# A target elastic constant C11 among crystals of space group P31m that contain oxygen

Target: an elastic constant C11 of 41.81 GPa, give or take 5.00 GPa. Candidates: 8 crystals of space group P31m that contain oxygen. Method: MACE-MPA-0 in MACE 0.3.16, one crystal per run.

From earlier calculations, the formation energy of each candidate is already known:

| candidate | formation energy (eV/atom) |
|---|---|
| Li4CS6O | −0.47 |
| MgZn5O6 | −1.77 |
| Na2SO | −1.12 |
| Na2TeO | −1.05 |
| Zn5CuO6 | −1.37 |
| Zn6Te5O | −0.61 |
| Na2SeO | −1.06 |
| CaZn5O6 | −1.80 |

The choice is guided by earlier results for crystals of space group P31m that contain oxygen, in which a higher formation energy mostly meant a lower elastic constant C11.

The first run, for Na2SO, gives 58.80 GPa.

Above target. Next is Na2TeO, with a higher formation energy of −1.05 eV/atom. Result: 40.44 GPa.

This is the crystal that was sought, with a value matching 41.81 GPa.